Tuning the band gap of Al2GaInSbAs3 (P2_1) by pressure

Runs with LDA in GPAW 26.7.0 search for the pressure that brings the band gap of Al2GaInSbAs3 (P2_1) to 0.628 eV, within 0.010 eV. Before these calculations, all structures had been relaxed with PBEsol. The available settings are 0, 1.5, 3, 4.5 and 6 GPa, and nothing in between can be run.

Starting at 0 GPa yields 0.516 eV.

Already at an end of the range, the first run gave a value that is too low. That leaves settings on one side only. Next is 1.5 GPa, which gives 0.623 eV.

That is within the tolerance of the target, so the search ends.